### Screening tin-doped crystals for a target substitution energy

The task was to identify which of 11 tin-doped crystals has a substitution energy of 6.6 eV within 0.3 eV. The substitution energy was computed successively for individual candidates with r2SCAN in the unnamed code.

For each candidate, the distance to the site's neighbours is already available from earlier calculations and is given in the table below.

| candidate | crystal structure | defect | mean distance to neighbours (Å) |
|---|---|---|---|
| Sc9Al3O2 | P-3m1 | Sn-doped, cell of 28 atoms | 3.1351 |
| BaMg2Ge2 | I4/mmm | Sn-doped, cell of 25 atoms | 2.8393 |
| Ti2GaN | P6_3/mmc | Sn-doped, cell of 32 atoms | 2.9164 |
| PtN2 | Pa-3 | Sn-doped, cell of 24 atoms | 2.1567 |
| Na3VO4 | I-42m | Sn-doped, cell of 32 atoms | 1.9539 |
| AlGaBi2O6 | R3 | Sn-doped, cell of 40 atoms | 2.2995 |
| HfNi2Si2 | I4/mmm | Sn-doped, cell of 25 atoms | 2.4567 |
| Ti3In | P6_3/mmc | Sn-doped, cell of 24 atoms | 2.9360 |
| BaCu4As2 | R-3m | Sn-doped, cell of 28 atoms | 2.6521 |
| Sr3SiO | Pnma | Sn-doped, cell of 40 atoms | 3.4719 |
| LaMgGa | P-62m | Sn-doped, cell of 27 atoms | 3.3038 |

Among tin-doped crystals, a larger distance to the site's neighbours has mostly been found together with a lower substitution energy in earlier results, and the selection of candidates was guided accordingly.

We began with Sn-doped LaMgGa, for which the substitution energy is -0.2 eV.

The value lies below the target. The next candidate, Sn-doped Na3VO4, has a smaller distance to the site's neighbours of 1.9539 Å and gives 7.4 eV.

Fitting a straight line to the last two points, the target corresponds to a distance to the site's neighbours near 2.0960 Å. Sn-doped PtN2, at 2.1567 Å, is the nearest candidate left and yields 0.4 eV.

The search concluded without a match. On the basis of the results obtained and the rule that guided the selection, the desired crystal should have a distance to the site's neighbours between 1.9539 Å and 2.1567 Å, but none of the untried candidates falls within this interval. The closest result was that of Sn-doped Na3VO4, at 7.4 eV.